# Identification of a crystal with a target elastic constant C11 among crystals of space group R3c that contain oxygen

Which of the 12 crystals of space group R3c that contain oxygen has an elastic constant C11 of 275.33 GPa? A result within 10.00 GPa is accepted, and the elastic constant C11 is obtained for each candidate separately from MACE-MPA-0 calculations in MACE.

The table below lists the volume per atom of the candidates, taken from earlier calculations.

| candidate | volume per atom (Å³) |
|---|---|
| TiIrO3 | 10.6 |
| GdGaO3 | 11.7 |
| YInO3 | 14.1 |
| CuSiO3 | 8.8 |
| AlInO3 | 10.6 |
| MgTiO3 | 10.6 |
| CrInO3 | 11.5 |
| NaNbO3 | 12.6 |
| MgRuO3 | 10.6 |
| RuBiO3 | 12.8 |
| Ag3AsO3 | 14.7 |
| Ag3PO3 | 14.0 |

For crystals of space group R3c that contain oxygen, earlier results indicate that the elastic constant C11 is mostly lower where the volume per atom is larger. This trend is used in choosing the next candidate.

For CuSiO3, taken first, the elastic constant C11 comes out as 427.97 GPa. As the result is too high, CrInO3 is taken next, its volume per atom of 11.5 Å³ being larger. The calculation gives 310.50 GPa. From a linear estimate based on the last two results, the target should be met at a volume per atom near 12.3 Å³. The closest candidate left is NaNbO3, with 12.6 Å³, for which 179.60 GPa is obtained. A straight line through the last two results puts the target at a volume per atom of about 11.8 Å³. Of the remaining candidates, GdGaO3 comes nearest (11.7 Å³), and it gives 278.34 GPa. This crystal meets the target within the tolerance, and no further candidates are examined after four runs.